# Finding a target volume per atom among crystals of space group R-3m that contain rubidium

Using PBE in VASP 6.6.1, the volume per atom was calculated for one candidate at a time, to find which of 11 crystals of space group R-3m that contain rubidium reaches 96.35 Å³, within 3.00 Å³. Below are the candidates with their mean atomic mass, a property known in advance.

```
candidate	mean atomic mass (u)
Rb2ClF	56.3
RbP3	44.6
CsRb3Tb	109.6
Rb	85.5
RbKF2	40.6
Rb2H3	34.8
RbNa2	43.8
RbH2	29.2
Rb3SrCl	75.9
RbAgBr2	88.3
Rb2BrCl	71.6
```

For crystals of space group R-3m that contain rubidium, previous calculations suggest a simple rule: where the mean atomic mass is higher, the volume per atom is mostly larger. The next candidate is picked accordingly.

1. Starting with CsRb3Tb, the calculated volume per atom is 100.20 Å³.
2. The result lies above the target. We therefore moved to a lower mean atomic mass and tried Rb (85.5 u), which gives 95.38 Å³.

That settles it. This crystal is the one looked for, after two runs in total.